Among crystals that contain lanthanum, a crystal with a given mean nearest-neighbour distance

Here 11 crystals that contain lanthanum are searched for a mean nearest-neighbour distance of 2.941 Å, within 0.030 Å, with one candidate at a time calculated by PBEsol in the unnamed code.

Each candidate's mean atomic mass is known beforehand and appears in the table below.

| candidate | structure | mean atomic mass (u) |
|---|---|---|
| LaBiTe2F2 | P3m1 | 106.8 |
| LaAlGe | I4_1md | 79.5 |
| LaAl2AsO6 | R32 | 36.4 |
| LaZnAl | P-6m2 | 77.1 |
| LaSiGe | P6_3/mmc | 79.9 |
| LaTaO4 | Cmc2_1 | 64.0 |
| LaZnPO | P4/nmm | 62.8 |
| LaTa2CuO7 | I-4m2 | 61.5 |
| NaLaZrHfO6 | Cm | 52.8 |
| LaMg2TaO6 | C2/m | 46.4 |
| LaAuSn | P6_3mc | 151.5 |

Since earlier results for crystals that contain lanthanum show a higher mean atomic mass mostly going with a larger mean nearest-neighbour distance, the candidates are chosen accordingly.

1. The search starts with LaAl2AsO6, which gives 1.966 Å.
2. The value falls short, so the choice falls on a higher mean atomic mass: LaBiTe2F2 (106.8 u) yields 2.701 Å.
3. Since the result is too low, the next candidate has a higher mean atomic mass. This is LaAuSn, at 151.5 u, and it gives 2.921 Å.

The crystal thus meets the target within the tolerance, and the search ended.